The target is a change in volume per atom of 1.7 %, with a tolerance of 0.1 %. We compute candidates from 11 point defects in crystals that contain arsenic one after the other, using PBEsol in GPAW.

Before the search starts, we list the distance to the site's neighbours of each candidate from earlier calculations.

| candidate | crystal structure | defect | mean distance to neighbours (Å) |
|---|---|---|---|
| Ga3AgAs2Se2 | P-4m2 | Hg-doped, cell of 32 atoms | 2.668 |
| AlIn6As5P2 | Cm | 8.33% Pb | 2.740 |
| AlAgAs2P2 | C2 | Se-doped, cell of 24 atoms | 2.639 |
| AlGa2As3 | Imm2 | In-doped, cell of 30 atoms | 2.600 |
| In4As3P | R3m | C-doped, cell of 32 atoms | 2.220 |
| AlInBiAs | R3m | 25% Se | 2.674 |
| GaAs | zinc blende | 6.25% Si | 2.397 |
| Ga3Sb2As | Imm2 | Ge-doped, cell of 30 atoms | 2.625 |
| AlAs | wurtzite | Zn-doped, cell of 36 atoms | 2.438 |
| MgGa2SnAs4 | I-42m | Cd-doped, cell of 40 atoms | 2.610 |
| CdAs2O6 | P-31m | Ge-doped, cell of 27 atoms | 1.898 |

Earlier results for point defects in crystals that contain arsenic show that those with a larger distance to the site's neighbours mostly have a larger change in volume per atom. This guides the choice of the next candidate. We start with Se-doped AlAgAs2P2. The calculation gives 0.2 %. This is too low, so we take a crystal with a larger distance to the site's neighbours next: AlIn6As5P2 with 8.33% Pb, whose distance to the site's neighbours is 2.740 Å. It gives 1.7 %. That is within the tolerance, so the search has found its crystal.